## The lattice parameter a of AlAsO4 (P3_121) as a function of share of As replaced by P

Our task is to find the share of As replaced by P that brings the lattice parameter a of AlAsO4 (P3_121) to 4.997 Å, within 0.006 Å. Each trial is a calculation with MACE-MPA-0+D3(BJ), run in MACE. Not every setting can be computed. The runs are limited to 0, 33.3, 66.7 and 100 %.

We start at 0 %. The result is 5.056 Å. The first setting tried was the outermost one available. The value it produced was too high. Only one direction is left open. The next run uses 66.7 % and returns 4.976 Å. The target lies between the results at 0 % and at 66.7 %. So the next run is at 33.3 %, between the two. It gives 4.998 Å. This is within the tolerance of the target, so the search ends after three runs.